For GeO2 (rutile), I want to know at which thickness of a film with (100) faces the band gap equals 2.194 eV to within 0.020 eV. I run CP2K with PBE+D3(BJ) at a series of settings to find out. For the structures I used geometries previously relaxed with PBEsol. For this question I am limited to the settings 6.6, 8.9, 11.1 and 13.3 Å, and I cannot place runs between them.

I started at 11.1 Å, which gives 2.062 eV. The value is below the target, and with a single point I cannot tell which way to move. I tried 6.6 Å next and got 2.365 eV. Between 6.6 Å and 11.1 Å the value must pass the target, so I calculated at 8.9 Å next and got 2.199 eV. Since this is within the tolerance, no further runs were needed.